A target effective electron mass among crystals that contain gallium

Which of 11 crystals that contain gallium has an effective electron mass of 0.251 mₑ, within 0.020 mₑ? We calculate effective electron mass for one candidate at a time, at the PW91 level with GPAW. Before the present calculations, each structure was relaxed with PBEsol.

The table below lists the minimum direct gap of each candidate, known from earlier calculations.

```
candidate  structure  minimum direct gap (eV)
ScGaO3           R3c                    4.017
Ga2O3         P3_121                    1.819
YGa2InN4        P3m1                    0.827
AlGa2As2P      I-4m2                    1.350
ScAl2GaN4       P3m1                    3.162
AlGaIn2O6      P-6m2                    2.192
GaAl3N4           Cm                    3.584
ScGaSi2O7         C2                    4.219
GaB2P3         I-4m2                    0.596
GaIn3P4        P-43m                    0.826
Y5GaN6         P-6m2                    1.010
```

Within crystals that contain gallium, previous results link a larger minimum direct gap mostly to a larger effective electron mass. The next candidate is chosen with this in mind.

We begin with YGa2InN4, obtaining 0.136 mₑ.

Since the value is too low, AlGa2As2P is tried next, having a larger minimum direct gap of 1.350 eV. It yields 0.086 mₑ.

This departure for AlGa2As2P shows that minimum direct gap does not fully determine the outcome. We continue with the remaining candidates. Next is AlGaIn2O6, whose minimum direct gap of 2.192 eV is larger. Its result is 0.239 mₑ.

The result matches the target of 0.251 mₑ, so this crystal is the one sought.